Out of 11 crystals that contain gallium, we want the one with a density of 4.7 g/cm³, within 0.3 g/cm³. Calculations use PBEsol in GPAW and treat one candidate at a time. As a guide we use the mean atomic mass, known for all candidates and listed below.

| candidate | mean atomic mass (u) |
|---|---|
| Ga2BiAs (P-4m2) | 106 |
| Ga6AgIr (P-6m2) | 90 |
| Ga2Cu2SeS3 (Pc) | 55 |
| Ga2S3 (R-3c) | 47 |
| Nb2GaCo3 (P6_3/mmc) | 72 |
| Al2GaInSbAs3 (Pm) | 73 |
| CeGa6Pd (P4/mmm) | 83 |
| Ga6CoCu (P-6m2) | 68 |
| HfGaNi2 (Heusler) | 91 |
| CeGa2Ir2 (I4/mmm) | 133 |
| GaInBAs3 (P3m1) | 70 |

Among crystals that contain gallium, a higher mean atomic mass has so far mostly gone with a higher density. This guides the choice of the next candidate.

The first calculation, for Ga2BiAs, gives 6.5 g/cm³. That is too high, so the next candidate has a lower mean atomic mass: Ga6AgIr, with 90 u. It gives 8.7 g/cm³. Against the expected trend, Ga6AgIr takes us further from the target. The mean atomic mass alone does not decide the outcome, and we go on. Being above the target, this points to a crystal with a lower mean atomic mass, and Ga2Cu2SeS3, at 55 u, yields 4.7 g/cm³. That makes it the crystal we set out to find.